The in-plane stress of SiSn (Cm) should come to -1.053 GPa (tolerance 0.200 GPa). The biaxial strain in the (001) plane is varied, and each setting is calculated with r2SCAN in the unnamed code. Calculations are limited to -1.5, -0.75, +0.75 and +1.5 %.

Beginning with +0.75 %, the value comes out at 0.922 GPa. Current value too high. As more stretching needs more tensile stress, -1.5 % is the setting to try now. It gives -1.952 GPa.

The last two runs, joined by a straight line, put the target near -0.80 %. Next is -0.75 %, the nearest available, with -0.960 GPa. This meets the target of -1.053 GPa. Search ends.